We searched 11 crystals that contain iron for a crystal whose band gap equals 5.151 eV to within 0.100 eV, calculating one candidate at a time with PBE0 in VASP. These calculations were performed on structures previously relaxed with PBE.

For all candidates, the mean atomic mass had been determined previously. The values are listed below.

\begin{tabular}{lr}
\hline
candidate & mean atomic mass (u) \\
\hline
BiFeO3 (R3c) & 62.6 \\
LiHfFeO4 (I-4m2) & 43.6 \\
LaFeBi2O6 (R3) & 70.9 \\
LiFeF4 (I4\_1/amd) & 23.1 \\
LuFeBi2O6 (R3) & 74.5 \\
YFeBi2O6 (R3) & 65.9 \\
AlFeBi2O6 (R3) & 59.7 \\
ScFeBi2O6 (R3) & 61.5 \\
NbFeSb (half-Heusler) & 90.2 \\
LiTiFeO4 (Imm2) & 24.9 \\
TaFeSb (half-Heusler) & 119.5 \\
\hline
\end{tabular}

Earlier results for crystals that contain iron had shown a tendency for those with a higher mean atomic mass to have a smaller band gap, and the search made use of this.

1. A first calculation for AlFeBi2O6 yielded a band gap of 3.893 eV.
2. The result was too low, so a crystal with a lower mean atomic mass was chosen next: LiFeF4, with a mean atomic mass of 23.1 u. It gave 5.108 eV.

This value agreed with the target of 5.151 eV within the tolerance, and the crystal was taken as the one sought.